### Which biaxial strain in the (0001) plane gives MnNiP (P-62m) the wanted density

At which biaxial strain in the (0001) plane does the density of MnNiP (P-62m) reach 7.14 g/cm³, within 0.01 g/cm³? We answer this with PET-OMat-S calculations in UPET 0.3.1. For this question, the workflow performs runs at -1.6, -0.8, 0, +0.8 and +1.6 % and at no intermediate setting.

We start at 0 % and obtain 7.07 g/cm³. The value so far is too low. Since stretching a crystal usually lowers its density, the search moves to -0.8 %, which gives 7.08 g/cm³. The last step moved in the right direction but not far enough, so the next run goes further, to -1.6 %. It gives 7.14 g/cm³. That is within the tolerance, which ends the search after three runs.